**Density of CsLuS2 (R-3m) as a function of share of Lu replaced by La**

The share of Lu replaced by La at which the density of CsLuS2 (R-3m) equals 4.668 g/cm³, to within 0.070 g/cm³, is found by calculations in the unnamed code with r2SCAN. Admissible settings: 0, 33.3, 66.7 and 100 %. No intermediate values can be computed.

Starting at 100 % gives 4.237 g/cm³. The first run used a setting at one end of the range, and its value was too low. Only settings on one side remain, so the next run uses 33.3 %. It gives 5.068 g/cm³. The linear estimate from the last two runs is about 65 %. The next run is at the nearest setting, 66.7 %, and gives 4.633 g/cm³. The tolerance is met, so no further run is needed.

The complete sequence of runs is given in the following table.

```
share replaced (%)  density (g/cm³)
100                           4.237
33.3                          5.068
66.7                          4.633
```